I looked for the pressure that gives AlCuO2 (P6_3/mmc) a volume per atom of 9.60 Å³, allowing 0.03 Å³ either way. The calculations use rigid-ion Morse in LAMMPS. The available runs cover 0, 5, 10 and 15 GPa and nothing in between.

At 10 GPa the result is 9.35 Å³. With the value too low, I used what is known from physics: pressure lowers the volume per atom. That pointed me to 0 GPa, and the run gave 9.84 Å³. Drawing a straight line through the last two results puts the target at about 4.9 GPa. At 5 GPa, the nearest setting I can use, the result is 9.58 Å³. That is within the tolerance, so I ended the search here after three runs.